### Matching a wanted volume per atom within crystals of space group P-42m

Which of 9 crystals of space group P-42m has a volume per atom of 41.36 Å³, within 0.70 Å³? The volume per atom is calculated for one candidate at a time with PBE in ABINIT 10.8.3.

The mean atomic mass of each candidate is already known and listed below.

```
candidate  mean atomic mass (u)
Al4Sb2AsP                  57.2
Li2MgI4                    78.0
Ga4SbAs2P                  72.7
In2CdSe4                   94.0
Al4SbAs2P                  51.3
CaLi2I4                    80.2
ScAl2GaN4                  28.1
Sc2CdSe4                   74.0
BaLi2I4                    94.1
```

Within crystals of space group P-42m, earlier results link a higher mean atomic mass to a larger volume per atom in most cases. This points the search to the next candidate. First comes Al4SbAs2P, whose volume per atom is 24.34 Å³. The last value is too low. A higher mean atomic mass points to CaLi2I4, at 80.2 u, which gives 41.65 Å³. With a value this close to the target of 41.36 Å³, this crystal is the answer, found after two runs.